**Crystals that contain selenium: selection by band gap**

Among 14 crystals that contain selenium, one is sought whose band gap lies within 0.030 eV of 0.261 eV. The band gap is obtained candidate by candidate from PBEsol+D3(BJ) calculations in GPAW. Before these calculations, the structures were relaxed with PBE+D3(BJ).

The following table gives the known mean atomic mass of every candidate.

| candidate | mean atomic mass (u) |
|---|---|
| Al2Se3 (P-3m1) | 58.18 |
| As2Se3 (Pnma) | 77.35 |
| In2Bi2Te3Se3 (Cm) | 126.73 |
| Bi2TeSe2 (R-3m) | 140.70 |
| Ga12Te9Se2S (P31m) | 90.63 |
| SiSe2 (P2_1/c) | 62.01 |
| AlGaIn2Se3S (P3m1) | 74.41 |
| BiSb3Te4Se2 (Pm) | 124.26 |
| GaSe (R3m) | 74.35 |
| Ga2In2TeSeS2 (P3) | 79.97 |
| SbSeS (C2/m) | 77.60 |
| HgSnSe3 (P3m1) | 111.24 |
| GaTlTeSe (P3m1) | 120.17 |
| InSe (P6_3/mmc) | 96.90 |

For crystals that contain selenium, earlier calculations indicate that the band gap is mostly smaller where the mean atomic mass is higher. The selection of candidates follows this trend.

The first calculation, for Ga12Te9Se2S, yields 0.302 eV. With the result above the target, InSe follows, having a mean atomic mass of 96.90 u, which is higher. Its result is 0.270 eV. With the target of 0.261 eV met within the tolerance, the search ends here, after two runs, with this crystal.